## Sc2Al3Pd3 (P-4m2) and the biaxial strain in the (001) plane needed for a target density

To find where the density of Sc2Al3Pd3 (P-4m2) comes to 6.21 g/cm³, within 0.01 g/cm³, we vary the biaxial strain in the (001) plane and calculate each setting with PBEsol in VASP 6.6.1. Only the settings 0, +0.75, +1.5 and +2.25 % are available for calculation.

The first run, at 0 %, gives 6.30 g/cm³. So far the result is too high, and physics points the way: stretching a crystal usually lowers its density. The search therefore tries +1.5 % and obtains 6.23 g/cm³. A linear estimate from the last two results points to about +1.93 %. We run the closest setting, +2.25 %, and get 6.20 g/cm³. This result lies close enough to the target of 6.21 g/cm³, and the search ends after three runs.